Using PBEsol in GPAW, runs at several settings of the biaxial strain in its plane are made until the electron affinity of PbSeO3 (single layer) lies within 0.008 eV of 2.053 eV. The available settings are limited to -0.75, 0, +0.75 and +1.5 %.

A first calculation at 0 % gives 1.981 eV. This falls short of the target. A second run at -0.75 % is needed to find the direction, and it gives 1.952 eV. The last two runs, joined by a straight line, point to about +1.86 %. At +1.5 %, the nearest available setting, the result is 2.068 eV. Since the results at 0 % and +1.5 % bracket the target, a run at +0.75 % follows. It gives 2.027 eV. Between the adjacent settings +0.75 % and +1.5 % the result crosses 2.053 eV, but neither run is within the tolerance. Of the two, +1.5 % comes closest with 2.068 eV. Interpolating linearly, the target would be reached near +1.23 %.